# Selection by band gap among crystals of two elements

This entry records a search among 13 crystals of two elements for one with a band gap of 1.59 eV, to within 0.10 eV. Candidates are calculated one after another using r2SCAN+rVV10 in VASP. Structural relaxation was carried out separately, with HSE06+D3, before the present calculations. The mean atomic mass of each candidate, known beforehand, is given in the table below.

```
candidate  structure  mean atomic mass (u)
AuCl3         P2_1/c                    76
CF4             C2/c                    18
Sb2Se3          Pnma                    96
SiS2          P2_1/c                    31
Se2C        P4_2/mnm                    57
Se2C            Pnma                    57
Se2C            Pa-3                    57
WS2         P6_3/mmc                    83
Se2C          rutile                    57
As2Se3          Pnma                    77
In2Se3         P-3m1                    93
H3C5          P2_1/c                     8
Sb2Te3          R-3m                   125
```

Earlier results for crystals of two elements show that those with a higher mean atomic mass mostly have a smaller band gap. This trend guides the choice of candidates here.

The search began with Se2C (rutile). Its band gap came out as 2.66 eV. Too high. Following the rule of thumb, AuCl3 was chosen next for its higher mean atomic mass of 76 u, and it gave 1.57 eV. The result matches the target of 1.59 eV, so this is the crystal that was looked for. The search took two runs.